## Finding a target ionisation energy in films with (010) faces

The task is to find, among 9 films with (010) faces, a crystal with an ionisation energy of 4.9 eV, give or take 0.1 eV. We compute the candidates one by one with PBEsol in VASP 6.6.1. Earlier calculations give the mean nearest-neighbour distance of each candidate. They are listed below.

```
candidate         crystal structure                     film  mean nearest-neighbour distance (Å)
K4SeC4S3N4(010)                   –  13 Å, Se at the surface                               1.7215
Al2AsP(010)                  Pmc2_1                    6.8 Å                               2.3783
In4SbAsP2(010)                   Cm                    6.4 Å                               2.5838
AlIn5As6(010)                    Cm                   12.7 Å                               2.5610
Al5As4P(010)                     Cm                    8.0 Å                               2.4012
BiSbTe2Se(010)                   Cm                    8.5 Å                               2.7723
AlIn2N3(010)                   Imm2                   15.2 Å                               1.9721
BiSb3Te4Se2(010)                 Cm                    6.3 Å                               2.7723
ZrHfSO3(010)                      –   10 Å, S at the surface                               2.1692
```

Among films with (010) faces, mean nearest-neighbour distance and ionisation energy mostly move in opposite directions: a larger mean nearest-neighbour distance tends to mean a lower ionisation energy. This guides our choice. We start with Al2AsP(010), which gives 5.4 eV. Too high. Next is In4SbAsP2(010), whose mean nearest-neighbour distance is larger, at 2.5838 Å. The result is 5.0 eV. The result meets the target of 4.9 eV, so this is our crystal.